## Finding the biaxial strain in the (0001) plane that gives ZrSiC2 (P6_3mc) a chosen minimum direct gap

The task is to find the biaxial strain in the (0001) plane at which the minimum direct gap of ZrSiC2 (P6_3mc) reaches 1.35 eV, within 0.01 eV. Calculations with G0W0@PBEsol in VASP answer it. Relaxation of the structures was done first, with PBEsol. Only 0, +1, +2 and +3 % can be used. Other settings are not available for runs.

The search starts at 0 %. The result is 1.21 eV. No setting lies past the one used first. That first value was too low. The search can therefore move in one direction only. It moves to +2 %, which gives 1.30 eV.

The last two runs define a straight line. It meets the target near +3.1 %. The run is made at +3 %, the nearest setting, and gives 1.35 eV. The target is met. The search ends here, after three runs.